# Searching point defects in crystals that contain zinc for a wanted maximum gap near the Fermi level

The task is to find, among 13 point defects in crystals that contain zinc, one with a maximum gap near the Fermi level of 3.135 eV within 0.100 eV. Each candidate is calculated in turn with r2SCAN in the unnamed code.

For each candidate, earlier calculations provide the change in volume per atom:

```
candidate   crystal structure                      defect  change in volume (%)
ZnGeO3                    R3c  Se-doped, cell of 40 atoms                  5.21
Mg3ZnO4                  Cmmm  Bi-doped, cell of 48 atoms                  5.16
Zn2SeS                  P-4m2  Te-doped, cell of 32 atoms                  2.44
MgZnSi2N4                  Pc   O-doped, cell of 32 atoms                  1.26
MgZnO2                   R-3m  Cl-doped, cell of 28 atoms                  7.59
ZnBeTe2                 I-42d  Ga-doped, cell of 32 atoms                  1.07
ZnIn2SnAs4              I-42m   P-doped, cell of 32 atoms                 −0.66
ZnGeP2                  I-42d  Ag-doped, cell of 40 atoms                  0.56
ZnAg2I4                Pmn2_1  Ga-doped, cell of 28 atoms                  0.92
ZnAg2GeTe4                I-4  Ga-doped, cell of 32 atoms                 −0.35
ZnCdSi2As4                I-4  Ag-doped, cell of 40 atoms                 −0.48
Mg2ZnCdO4                Pmm2  Bi-doped, cell of 32 atoms                  5.71
ZnCu2GeS4               I-42m                    3.12% Cl                  0.88
```

Among point defects in crystals that contain zinc, a larger change in volume per atom has mostly gone with a larger maximum gap near the Fermi level in earlier results, so the search uses this as a guide.

Candidate one, Bi-doped Mg2ZnCdO4, has a maximum gap near the Fermi level of 2.099 eV.

Too low. Next is Cl-doped MgZnO2, chosen for its larger change in volume per atom of 7.59 %, and it gives 3.054 eV.

That matches the target of 3.135 eV, and the search stops after two runs.